### Exercise: the biaxial strain in the (0001) plane that gives BN (wurtzite) a chosen band gap

Problem: for BN (wurtzite), which biaxial strain in the (0001) plane brings the band gap to 6.846 eV within 0.009 eV? Each trial is a G0W0@PBE calculation in VASP 6.6.1. The geometries come from an earlier relaxation with another method, PBE. We may compute the crystal at 0, +1, +2 and +3 % and at no other setting.

The first run, at 0 %, gives 6.742 eV.
Too low already at the end setting: this leaves only the settings on one side. Trying +2 % next gives 6.894 eV.
By a straight line through the last two runs, the target lies at about +1.4 %. Running +1 %, the closest available, yields 6.842 eV.
Close enough to 6.846 eV, within the tolerance. Done.